Steering Ba2MgWO6 (Fm-3m) towards a target maximum zone-centre phonon frequency without LO shift through the strain along [001] under uniaxial stress

The aim here is to find the strain along [001] under uniaxial stress at which Ba2MgWO6 (Fm-3m) has a maximum zone-centre phonon frequency without LO shift of 780 cm⁻¹, give or take 2 cm⁻¹, using calculations with MACE-MPA-0 in MACE. Only certain settings are open to the calculations here, namely -4.5, -3, -1.5 and 0 %.

The opening run is made at 0 % and returns 773 cm⁻¹.

The search began at an extreme setting, and the result came out too low. That leaves settings on one side only. Trying −3 % next gives 789 cm⁻¹.

A linear estimate from the last two runs points to roughly −1.3 %, so the next run is at −1.5 %, the nearest available, giving 779 cm⁻¹.

That lies within the tolerance, and no further runs are needed.